This section seeks, among 11 crystals that contain silicon, one whose transverse speed of sound is 2.673 km/s within 0.100 km/s. Each candidate is calculated in turn with SevenNet-0 in SevenNet. Earlier calculations give the volume per atom of each candidate, as listed below.

```
candidate	structure	volume per atom (Å³)
SiO2	C2/m	8.52
NbWSi2	Pmc2_1	15.04
ZrTi2NiSi4	Pm	15.76
Cd2SiGeP4	I-4	22.46
ZrHfSi4	P2/c	16.35
PdPt3Si4	P2_1/m	15.33
Mg2SiGeN4	Pc	11.43
Si2GeSnO8	P2/m	9.62
TiSiC2	P6_3mc	11.60
Pd3IrSi3Ge	Pm	15.23
Ta2WSi6	C222	14.33
```

Among crystals that contain silicon, a larger volume per atom has mostly gone with a lower transverse speed of sound in earlier results, and the choice of candidates follows this.

With PdPt3Si4 as the first candidate, the result is 1.611 km/s.

Too low a result points to a smaller volume per atom, and TiSiC2, at 11.60 Å³, is calculated next, yielding 4.282 km/s.

Drawing a straight line through the last two results places the target near a volume per atom of 13.85 Å³. The closest remaining candidate is Ta2WSi6, with 14.33 Å³, which yields 2.650 km/s.

Here the tolerance is met, and this crystal is the one that was looked for.